At which pressure does the mean nearest-neighbour distance of YInN2 (R-3m) reach 2.353 Å, within 0.001 Å? Calculations with PBEsol in VASP answer this. Calculations can be done at 0, 1.5, 3 and 4.5 GPa and at no other setting.

The search begins at 0 GPa, with a result of 2.373 Å. It is known that pressure usually brings the atoms closer together. With the current value too high, the search continues at 3 GPa, which yields 2.360 Å. A linear estimate from the last two runs puts the target at about 4.6 GPa. The nearest available setting, 4.5 GPa, gives 2.353 Å. The result lies close enough to 2.353 Å, so the search stops after three runs.

For reference, the runs are listed below in the sequence in which they were performed.

```
pressure (GPa),mean nearest-neighbour distance (Å)
0,2.373
3,2.360
4.5,2.353
```